The goal was to identify which of 13 crystals of space group P2/m has a formation energy of -0.54 eV/atom to within 0.02 eV/atom. For this purpose, the formation energy was calculated with PET-OMat-S in UPET, one candidate after another. The candidates and their mean nearest-neighbour distance, taken from earlier calculations, are summarised in the following table.

```
candidate    mean nearest-neighbour distance (Å)
Cr3RuAs4                                    2.53
SrCaN                                       2.49
MnReS4                                      2.27
GaAlSb2                                     2.63
GaAlP2                                      2.31
AlCo3Ni4                                    2.45
Mn3Ni2Pd                                    2.54
GaAlN2                                      1.76
TiTa2VB4                                    2.22
Au3Pd2Pt2Rh                                 2.79
GaAlAs2                                     2.50
Cr2CuS4                                     2.39
Cd3Ni4Ge3                                   2.47
```

For crystals of space group P2/m, a larger mean nearest-neighbour distance has mostly been found alongside a higher formation energy in earlier results, which informed the order in which candidates were examined.

The search started with GaAlSb2, whose formation energy comes out as -0.04 eV/atom.

The value exceeds the target, and we therefore selected TiTa2VB4, whose mean nearest-neighbour distance of 2.22 Å is smaller. Its calculation gives -0.53 eV/atom.

This candidate is accordingly the crystal in question, which brought the search to an end.